### Finding the strain along [001] under uniaxial stress that gives C (diamond) the wanted volume per atom

At what strain along [001] under uniaxial stress does the volume per atom of C (diamond) come to 5.690 Å³, within 0.010 Å³? This is settled by calculations with UPET using PET-MAD-S 1.6. Because runs can be performed only at 0, +1.5, +3 and +4.5 %, the discussion that follows is confined to these settings.

At +3 %, the initial calculation yields 5.761 Å³. The result so far was too high, and since stretching a crystal usually gives it more volume, the next run used 0 %, which gave 5.622 Å³. A straight line through the last two runs reaches the target at about +1.5 %, and the nearest available setting, +1.5 %, gives 5.690 Å³. This value is within the tolerance of the target, so no further runs were needed, and the search was complete after three runs.